**How to set the biaxial strain in the (0001) plane so that SiO2 (P3_221) reaches a chosen volume per atom**

We want the biaxial strain in the (0001) plane at which SiO2 (P3_221) has a volume per atom of 12.96 Å³, give or take 0.04 Å³. The runs below use rigid-ion Morse in LAMMPS 22 Jul 2025. The settings available are -0.8, 0, +0.8 and +1.6 %. No other values can be run.

At -0.8 % the result is 12.52 Å³. At this point the result is too low. The physics helps here: stretching a crystal usually gives it more volume. So +0.8 % is the sensible next step, and it returns 12.88 Å³. Right direction, not far enough yet. The run at +1.6 % gives 13.06 Å³. This is a case where the available settings are simply too coarse. The results for the neighbours +0.8 % and +1.6 % bracket 12.96 Å³, but neither is within tolerance. The nearest is +0.8 %, at 12.88 Å³. A straight-line interpolation between the two suggests about +1.16 %.